Calculations with PBE in Quantum ESPRESSO are used to identify, among 14 crystals that contain chromium, a crystal with a net spin moment per atom of 0.14 μB, within 0.03 μB. Candidates are taken one at a time. The table below lists the volume per atom of each candidate as obtained in earlier calculations.

| candidate | structure | volume per atom (Å³) |
|---|---|---|
| Ba2MnCrO6 | P4/mmm | 12.36 |
| V3CrO6 | R3 | 9.92 |
| Ta5CrC6 | Cmmm | 10.94 |
| Cr2InBiO6 | R3 | 12.24 |
| CrAgS2 | R3m | 18.52 |
| Cr3MoO8 | Cmmm | 10.24 |
| TiCrO3 | R3c | 10.10 |
| LaCrO3 | R-3c | 11.84 |
| TiCr3O6 | R3 | 9.98 |
| ZnCrInFe | P4mm | 15.34 |
| CrSi2 | fluorite | 15.28 |
| Cr2BiSbO6 | R3 | 12.85 |
| TiV2CrO8 | C2/m | 12.14 |
| BaSrCrBiS6 | F-43m | 25.06 |

The choice was guided by a trend found in earlier results for crystals that contain chromium: where the volume per atom is larger, the net spin moment per atom is mostly larger as well.

1. The first candidate is CrSi2, with a calculated net spin moment per atom of 0.90 μB.
2. This result is too high, so a crystal with a smaller volume per atom is taken next: V3CrO6, with 9.92 Å³. It gives 0.14 μB.

As the result lies within the tolerance, the search ended with this crystal.